## Share of Sc replaced by Al needed for a given Young's modulus in ScN (rock salt)

The question here is at which share of Sc replaced by Al the Young's modulus of ScN (rock salt) reaches 481 GPa, within 7 GPa. It is answered with LDA calculations in VASP 6.6.1. For this question the available runs cover 0, 50, 75 and 100 % only.

The search begins at 50 %, where the result is 446 GPa. This is too low, and since a single run does not show which way to go, a second one is made at 75 %, giving 485 GPa. With this the result falls inside the tolerance, so no further runs are needed. If one interpolates between the runs, the point where the value is exactly 481 GPa lies near 72.4 %.